# Target surface energy for BN (zinc blende): search over thickness of a film with (110) faces

For BN (zinc blende), we look for the thickness of a film with (110) faces at which the surface energy equals 3.095 J/m² to within 0.010 J/m². Each run uses PBE in CP2K. Calculations can be done at 3.8, 6.4, 9 and 11.5 Å only, which sets the resolution of the answer.

The search begins at 6.4 Å, which gives 2.876 J/m². The first value is too low, and one point gives no direction. The run at 11.5 Å returns 2.853 J/m².

Reversing direction, the run at 3.8 Å returns 3.099 J/m². This is within the tolerance, so the search stops here.